Finding the thickness of a film with (11-20) faces at which LaHg2 (P6/mmm) reaches a target density of states near the Fermi level

The density of states near the Fermi level of LaHg2 (P6/mmm) is to reach 0.92 states/eV per atom, within 0.02 states/eV per atom, by a suitable choice of thickness of a film with (11-20) faces. Calculations with PBEsol in VASP find it. Only the settings 5, 7.5, 10 and 12.5 Å can be used for runs.

Run 1, at 5 Å, gives 1.34 states/eV per atom.

Since the first run sat at the end of the range and came out too high, the search can move in one direction only. Step: 10 Å, giving 0.92 states/eV per atom. Close enough to 0.92 states/eV per atom, within the tolerance. Done.